To identify which of 14 crystals of space group P4mm that contain phosphorus has a maximum zone-centre phonon frequency without LO shift of 296 cm⁻¹ within 10 cm⁻¹, we calculate the candidates one at a time with PET-OMAD-S in UPET. The following table gives the mean atomic mass of each candidate, available before the search.

\begin{tabular}{lr}
\hline
candidate & mean atomic mass (u) \\
\hline
BaHg2AsP & 128.9 \\
NaTi2PC & 32.3 \\
SrHg2AsP & 118.9 \\
SrCd2AsP & 83.7 \\
Zn2PbSbP & 98.1 \\
Hf2Si2PI & 95.2 \\
RbTi2PC & 44.8 \\
Ag2PbAsP & 105.8 \\
Cu2PbAsP & 88.0 \\
SrMg2AsP & 48.4 \\
SrZn2AsP & 64.9 \\
BaCu2AsP & 74.1 \\
Ca2LaPC & 52.4 \\
Zn2PbAsP & 88.8 \\
\hline
\end{tabular}

We rely on earlier results for crystals of space group P4mm that contain phosphorus, in which a higher mean atomic mass mostly accompanies a lower maximum zone-centre phonon frequency without LO shift, to select among the candidates.

We start with Zn2PbSbP, whose maximum zone-centre phonon frequency without LO shift comes out at 223 cm⁻¹. This is too low, so we turn to a crystal with a lower mean atomic mass: SrCd2AsP, with 83.7 u, gives 293 cm⁻¹. This crystal therefore matches the target of 296 cm⁻¹, and the search stops after two runs.